# Choice of biaxial strain in the (001) plane for a target density in Ti8BiO7 (Cmmm)

Problem: at which biaxial strain in the (001) plane does the density of Ti8BiO7 (Cmmm) reach 5.625 g/cm³, within 0.010 g/cm³? Calculations with PBE in Quantum ESPRESSO answer this. The calculations are restricted to the settings -1.2, 0, +1.2 and +2.4 %.

At 0 %, the first run yields 5.807 g/cm³. The current result is too high. It is known that stretching a crystal usually lowers its density. The search therefore moves to +2.4 %, which yields 5.627 g/cm³. This meets the target 5.625 g/cm³ within the tolerance. The search ends, having taken two runs.